We want the strain along [001] under uniaxial stress at which ZrHf3O8 (Amm2) has a minimum direct gap of 4.87 eV, give or take 0.01 eV. I used r2SCAN in GPAW to find it. At the moment the only settings I can compute are -2, -1, 0, +1 and +2 %.

The first run, at 0 %, gives 5.07 eV. The value is above the target. With a single run the direction is unclear, so I tried +1 %. That gives 5.08 eV. Wrong direction. At -1 %, on the other side, the result is 5.00 eV. Still short of the target, though in the right direction. At -2 % the result is 4.87 eV. At -2 % I get 4.87 eV, which is within tolerance. That ends the search after four runs.